# Worked example: the biaxial strain in the (001) plane at which Ga4Tl4Se7S (Pm) reaches a given volume per atom

We wish to know the biaxial strain in the (001) plane at which the volume per atom of Ga4Tl4Se7S (Pm) comes to 28.4 Å³, give or take 0.1 Å³. Calculations with rev-vdW-DF2, carried out in VASP, will settle the question. It should be borne in mind that the computations are limited to 0, +1, +2 and +3 %.

The opening run is made at 0 %, and it returns 27.5 Å³.

As the current value is too low and stretching a crystal usually gives it more volume, the search moves to +2 %. This gives 28.1 Å³.

A straight line through the last two runs reaches the target at about +3.0 %. The nearest available setting is +3 %, which gives 28.4 Å³.

This lies within the tolerance, so we are finished after three runs.